### Finding the pressure at which CaMg2As2 (P-3m1) reached a chosen isotopically pure lattice thermal conductivity at 300 K

I wanted to know at which pressure the isotopically pure lattice thermal conductivity at 300 K of CaMg2As2 (P-3m1) would come to 6.9 W/(m K), within 0.1 W/(m K). This was worked out with PET-OMat-S calculations in UPET 0.3.1. For this question, the available settings were 0, 1, 2, 3 and 4 GPa, and each run used one of these values.

At 0 GPa, the first calculation gave 5.4 W/(m K). The value from the first run was too low, and that run had been made at one end of the range of settings. This left only settings on one side, and of these 2 GPa was run next, giving 6.6 W/(m K).

Since the last step moved toward the target without reaching it, the next run was made further on, at 3 GPa, and gave 7.1 W/(m K). The search stopped with no setting inside the tolerance. Between the neighbouring settings 2 GPa and 3 GPa the result passed 6.9 W/(m K), but neither point was near enough. The closest was 3 GPa, which gave 7.1 W/(m K). Drawing a straight line between the two results gave roughly 2.6 GPa for the target.